**CsAu3O2 (P-3m1): adjusting the biaxial strain in the (10-10) plane to reach a given minimum direct gap**

The task is to find the biaxial strain in the (10-10) plane at which CsAu3O2 (P-3m1) has a minimum direct gap of 1.91 eV, to within 0.01 eV, using calculations with PBE in VASP. The calculations in this exercise can only be run at the following settings: -2.25, -1.5, -0.75 and 0 %.

A first run at 0 % gives a value of 2.00 eV. Since the first run already sat at an end of the range and came out too high, the search can only move the other way. -0.75 % gives 1.96 eV.

Fitting a straight line through the last two runs, we expect the target at about -1.69 %, so the next run is at -1.5 %, the nearest possible setting. It gives 1.91 eV. Since the value now falls within the tolerance, no further runs are needed, and the search finishes after three runs.